Finding the strain along [1-100] under uniaxial stress that gives MgCdSeS (P3m1) a chosen volume per atom

For MgCdSeS (P3m1), we want the strain along [1-100] under uniaxial stress that gives a volume per atom of 26.490 Å³ within 0.008 Å³. Calculations with PBE in VASP 6.6.1 settle this. The set of possible settings is limited to 0, +0.5, +1 and +1.5 %.

The search begins with a run at +1 %, which gives 26.471 Å³. Because stretching a crystal usually gives it more volume, a value that is too low calls for +1.5 % next. This run gives 26.512 Å³. Neither +1 % nor +1.5 % gives a result within the tolerance, although the target of 26.490 Å³ lies between them and no setting lies between the two. Of these, +1 % is closest, with 26.471 Å³. Drawing a straight line between the two results, the target would be reached at about +1.23 %.